## Finding a target effective electron mass among crystals of four elements

Which of these 12 crystals of four elements reaches an effective electron mass of 0.60 mₑ, to within 0.03 mₑ? Candidates were calculated one by one, PBE in CP2K. The table lists the minimum direct gap for each candidate, from previous calculations.

```
candidate   structure  minimum direct gap (eV)
LuYH6O6           P-6                    3.920
ZrHfSnO6         P3m1                    3.025
CaHf2PbO6        Pmm2                    3.232
LuAlGa2S6          R3                    1.236
Zn3CdTe2S2       Cmm2                    0.630
AlGaInP3         Imm2                    1.342
Y2SiGeO7           Cm                    4.365
SrZrAl2O6      P4/mmm                    2.316
Sc2Si3N4O3    P-42_1m                    2.892
Si2GeSn3N8         Pm                    1.372
HfSi2Ge3N8         Pm                    2.300
Sr3Zr2HfO9     P4/mmm                    3.696
```

In crystals of four elements, the minimum direct gap and effective electron mass have mostly moved together in earlier results: a larger minimum direct gap, a larger effective electron mass. That is used to pick the next candidate.

Starting with CaHf2PbO6, the effective electron mass comes out as 0.78 mₑ. That is above target. Next is SrZrAl2O6, with a smaller minimum direct gap of 2.316 eV. Result: 0.61 mₑ. That is close enough to 0.60 mₑ to be within the tolerance, so this crystal is the one sought.